We search 12 crystals of space group Cm for a minimum direct gap of 2.482 eV, allowing a tolerance of 0.090 eV. Each candidate is treated individually with VASP at the PBE level. The volume per atom of each candidate, known from earlier calculations, is listed below.

```
candidate      volume per atom (Å³)
InB2N3                       11.059
CdSn5O6                      18.449
Al3Ga2As3P2                  22.464
Cs2Na2Sb2O5                  25.851
MgZn5O6                      12.366
Sc2Ge2Te3S2                  26.506
Hg2Pb2Te3Se                  36.132
ZnGeSn2O4                    17.099
Li2TaNbO6                    12.635
Zn4TeSe3                     25.026
Al2Ga2InAs2P3                22.951
Mg2Zn3O5                     12.297
```

The choice of the next candidate is informed by earlier results for crystals of space group Cm, in which the minimum direct gap tends to be smaller where the volume per atom is larger.

The search starts with ZnGeSn2O4, which gives 1.814 eV. This result is too low, so a crystal with a smaller volume per atom is chosen next: InB2N3, with a volume per atom of 11.059 Å³. It gives 2.501 eV. Its result meets the target of 2.482 eV, so this is the crystal that was looked for.